At which biaxial strain in the (11-20) plane does the density of ZnS (wurtzite) come to 3.870 g/cm³, within 0.010 g/cm³? Calculations with CHGNet 0.3.0, carried out in the chgnet package, are used to answer this. The settings for which runs can be made are limited to -3, -1.5, 0, +1.5 and +3 %. Values between or beyond these cannot be calculated.

The first run, at 0 %, gives 3.989 g/cm³. With the value too high, the choice of the next setting follows from physics: stretching a crystal usually lowers its density. The run at +3 % gives 3.874 g/cm³. This lies within the tolerance of the target value, and no further runs are needed.